**Tuning the volume per atom of ZnCu2SnO4 (P-3m1) by biaxial strain in the (0001) plane**

At which biaxial strain in the (0001) plane does the volume per atom of ZnCu2SnO4 (P-3m1) come to 13.50 Å³, within 0.01 Å³? We answer this with calculations using SevenNet-0 in SevenNet. The settings available for the runs were -1.5, -1, -0.5 and 0 %, and no others.

Starting with 0 %, we get 13.67 Å³. The value so far is too high. Since stretching a crystal usually gives it more volume, the next setting should lie on the side that corrects this, so we try −0.5 %, which gives 13.59 Å³. The straight line through the last two points meets the target at roughly −1.06 %. At −1 %, the closest available setting, the result is 13.51 Å³. The result is within the tolerance, so the search is complete after three runs in total.